Among 13 crystals that contain cadmium, the one with a Debye temperature of 209 K, within 10 K, is sought. The Debye temperature is calculated for one candidate at a time with PBE in VASP.

For all candidates, the mean atomic mass is available beforehand. The values are listed below.

```
candidate     structure  mean atomic mass (u)
TaCd3        Cu3Au type                129.55
Cd2HgTe2S          P3m1                118.78
MgCd3Te2Se2        P3m1                 96.83
CaCdAsI            Pmm2                 88.58
HgCdTe2             R3m                142.05
Al6Cd4SO12        I-43m                 36.33
ZnCd3Te2Se2          Cm                101.97
CdHg2Te2Se         P3m1                141.29
Zn3CdTe2SeS        Pmm2                 84.35
Ga2CdO4          spinel                 45.12
HfCdO3              R32                 67.78
Cd3SeS2            P3m1                 80.05
ZnCd2Se3          I-4m2                 87.85
```

In earlier results for crystals that contain cadmium, the mean atomic mass and the Debye temperature mostly change in opposite directions. This relation, limited to crystals that contain cadmium, served as a guide in the search.

For MgCd3Te2Se2, the first candidate, the Debye temperature is calculated to be 174 K. This result is too low, so a crystal with a lower mean atomic mass is taken next: ZnCd2Se3, with a mean atomic mass of 87.85 u. It gives 203 K. This is within the tolerance of the target, 209 K, and this crystal is therefore identified as the one sought. The search ended after two runs.